# GaAlN2 (P3m1): finding the strain along [0001] under uniaxial stress that gives a wanted mean nearest-neighbour distance

We looked for the strain along [0001] under uniaxial stress at which the mean nearest-neighbour distance of GaAlN2 (P3m1) comes to 1.911 Å, allowing a tolerance of 0.001 Å. Each run used PBE in VASP 6.6.1. Calculations are available only at the following settings: -2.25, -1.5, -0.75 and 0 %.

A first calculation at -1.5 % yields 1.914 Å.

The value so far is too high. Since stretching a crystal usually moves its atoms apart, the next setting to try is -2.25 %, which gives 1.911 Å. That meets the target within the tolerance, which ends the search after two runs.